At which thickness of a film with (11-20) faces does CoAg (WC type) reach a surface energy of 1.16 J/m², within 0.01 J/m²? I worked this out with PBE calculations in GPAW. For the setting itself, the options are limited to 4.1, 5.4, 6.8 and 8.1 Å.

The first run, at 6.8 Å, gave 1.00 J/m². Too low, but with only one run I couldn't tell which way to move. A second run at 8.1 Å gave 0.93 J/m².

That went the wrong way, so I tried 5.4 Å, on the other side. It gave 1.06 J/m². Since the last step moved toward the target without reaching it, I continued to 4.1 Å and got 1.16 J/m². Since that falls inside the tolerance, no further runs were needed. In total it took four runs.